Search of point defects in crystals that contain nitrogen for a set value of defect formation energy

Which of 11 point defects in crystals that contain nitrogen has a defect formation energy of 6.9 eV, within 0.4 eV? To answer this, the defect formation energy is calculated for one candidate at a time with r2SCAN in VASP.

The following table lists the outward shift of the neighbours of the candidates, drawn from calculations carried out earlier.

| candidate | crystal structure | defect | mean outward shift of neighbours (Å) |
|---|---|---|---|
| BaC2S2N2 | C2/c | C vacancy, cell of 27 atoms | -0.19 |
| YScAlInN4 | P2/m | Sc vacancy, cell of 31 atoms | 0.11 |
| ZrTiN2 | P-6m2 | N vacancy, cell of 35 atoms | 0.05 |
| ScAlInN3 | P3m1 | N vacancy (next to 3 In and 1 Sc), cell of 47 atoms | -0.09 |
| ZrTiCN | R3m | N-on-C antisite, cell of 28 atoms | 0.01 |
| Ga2B3N5 | Cm | Ga vacancy (site 2 of 2), cell of 29 atoms | 0.05 |
| Nb3MoCN2 | I4mm | Nb vacancy (5-fold site), cell of 34 atoms | 0.05 |
| MgHg2N2 | P-3m1 | Hg vacancy, cell of 34 atoms | 0.18 |
| Hf2TiCN2 | P3m1 | Ti vacancy, cell of 23 atoms | 0.09 |
| Al3InN4 | P-43m | Al-on-In antisite, cell of 32 atoms | -0.20 |
| Al4Ga2PN5 | P3m1 | Al vacancy (site 3 of 4), cell of 35 atoms | 0.39 |

Previous work on point defects in crystals that contain nitrogen shows that a larger outward shift of the neighbours usually goes with a higher defect formation energy. Within point defects in crystals that contain nitrogen, this serves as a guide when choosing which candidate to calculate.

The first candidate is the Nb vacancy in Nb3MoCN2, with a defect formation energy of 2.4 eV.

Too low, so the search moves to a larger outward shift of the neighbours. The Hg vacancy in MgHg2N2, at 0.18 Å, yields 0.9 eV.

With the Hg vacancy in MgHg2N2 the result moves the wrong way, so the outward shift of the neighbours is only a rough guide. The search continues from here. Since the result falls short of the target, the Al vacancy in Al4Ga2PN5 is chosen next for its larger outward shift of the neighbours of 0.39 Å. Its value is 7.2 eV.

Being within the tolerance, this crystal satisfies the search, and no further candidates are examined.